# Tuning the strain normal to the plane of InNi2Sn (Heusler) by biaxial strain in the (001) plane

At which biaxial strain in the (001) plane does the strain normal to the plane of InNi2Sn (Heusler) reach 2.0 %, within 0.3 %? This was determined by vdW-DF-cx calculations in VASP. Results can be obtained at -2, -1, +1 and +2 %, but not at intermediate or further settings.

The value obtained at -2 %, the starting point, is 2.9 %.

The result up to this point is too high. Given that a crystal that is stretched in a plane usually gets thinner across it, the setting -1 % is taken next, and it gives 1.4 %. The search ends without a setting that satisfies the tolerance. The target, 2.0 %, falls between the results for the adjacent settings -2 % and -1 %. Of these, -1 % comes closest, giving 1.4 %. Interpolating linearly, the target would be reached at approximately -1.4 %.